We ask at which share of In replaced by Cd the lattice parameter c of In2SbP (R3m) reaches 21.692 Å within 0.030 Å, and answer this with r2SCAN calculations in the unnamed plane-wave code. We compute this quantity only at 0, 7.14, 12.5 and 25 %.

Starting at 7.14 %, we obtain a value of 21.889 Å.

A second run at 0 % gives 21.678 Å. It is needed because the first value is too high and one run does not show which way to move.

This result lies within the tolerance, and the search ends.